# Finding a suitable elastic constant C33 among crystals of space group R3m

The aim is to find, among 12 crystals of space group R3m, a crystal with an elastic constant C33 of 98.28 GPa, allowing 10.00 GPa. Calculations with SevenNet-0 in SevenNet are done for one candidate after another. Earlier calculations give the mean nearest-neighbour distance of each candidate, as listed in the following table.

| candidate | mean nearest-neighbour distance (Å) |
|---|---|
| Sc2Al2SnC2 | 2.22 |
| BaHfO2F2 | 2.21 |
| YSc2Al2N5 | 2.19 |
| GaAlSb2 | 2.69 |
| YAgTeO | 2.58 |
| TiNb3CN3 | 2.18 |
| ZrTiGe2O6 | 1.96 |
| Ti2TaCo8W | 2.47 |
| Si4GeC5 | 1.90 |
| Si5Ge2Pb | 2.41 |
| AlInBiSb | 2.77 |
| NiSnSb2 | 2.53 |

Among crystals of space group R3m, a larger mean nearest-neighbour distance has mostly gone together with a lower elastic constant C33 in earlier results, and the search makes use of this.

The search starts with TiNb3CN3, whose elastic constant C33 is found to be 340.47 GPa.

Since the value is too high, we move to a crystal with a larger mean nearest-neighbour distance, namely YAgTeO at 2.58 Å. Its result is 60.19 GPa.

The last two results, joined by a straight line, point to a mean nearest-neighbour distance of about 2.53 Å. We take NiSnSb2, whose mean nearest-neighbour distance of 2.53 Å is closest, and obtain 62.32 GPa.

This is too low, so a crystal with a smaller mean nearest-neighbour distance is chosen next: Ti2TaCo8W, with a mean nearest-neighbour distance of 2.47 Å. It gives 315.92 GPa.

The search can be summarised briefly. Its guiding rule and the values found so far indicate a mean nearest-neighbour distance between 2.47 Å and 2.53 Å for the wanted crystal. No candidate left to try has a value in that window, and so the search concludes without a result. Across the four runs, the value nearest the mark was 62.32 GPa, obtained for NiSnSb2.